# Which of the crystals that contain lanthanum has the wanted band gap

Which of 11 crystals that contain lanthanum reaches a band gap of 1.066 eV, within 0.100 eV? PBE calculations in the unnamed plane-wave code test one candidate at a time.

From earlier calculations, the candidates have the following formation energies:

```json
[
  {"candidate": "La4MgIn3Ag8", "structure": "Pm-3m", "formation energy (eV/atom)": -0.35},
  {"candidate": "LaGd3O6", "structure": "Pm", "formation energy (eV/atom)": -3.40},
  {"candidate": "La2GaNiSb4", "structure": "P-4m2", "formation energy (eV/atom)": -0.66},
  {"candidate": "La2AsClF2", "structure": "P4mm", "formation energy (eV/atom)": -2.80},
  {"candidate": "LaScAl2O6", "structure": "P2_1/c", "formation energy (eV/atom)": -3.06},
  {"candidate": "KLaTi2O6", "structure": "Fm-3m", "formation energy (eV/atom)": -2.99},
  {"candidate": "La2YScO6", "structure": "Pm", "formation energy (eV/atom)": -3.42},
  {"candidate": "La4InSi4Sn", "structure": "P4/m", "formation energy (eV/atom)": -0.69},
  {"candidate": "LiLaZrTiO6", "structure": "P2/m", "formation energy (eV/atom)": -3.03},
  {"candidate": "LiLa2NiSb4", "structure": "P-4m2", "formation energy (eV/atom)": -0.83},
  {"candidate": "LaNiC2", "structure": "Amm2", "formation energy (eV/atom)": -0.32}
]
```

The choice is guided by earlier results for crystals that contain lanthanum: a higher formation energy has mostly come with a smaller band gap.

The first candidate, LiLaZrTiO6, gives 1.962 eV. The result is too high. Next comes La2AsClF2, whose formation energy is higher (−2.80 eV/atom). It gives 0.340 eV. A straight line through the last two results puts the target at a formation energy of about −2.90 eV/atom. Of those left, KLaTi2O6 comes nearest (−2.99 eV/atom) and gives 1.771 eV. Search closed without a match. The results so far and the search rule place the wanted crystal at a formation energy between −2.99 eV/atom and −2.80 eV/atom, but none of the untried candidates falls in that range. The closest result was that of KLaTi2O6, at 1.771 eV.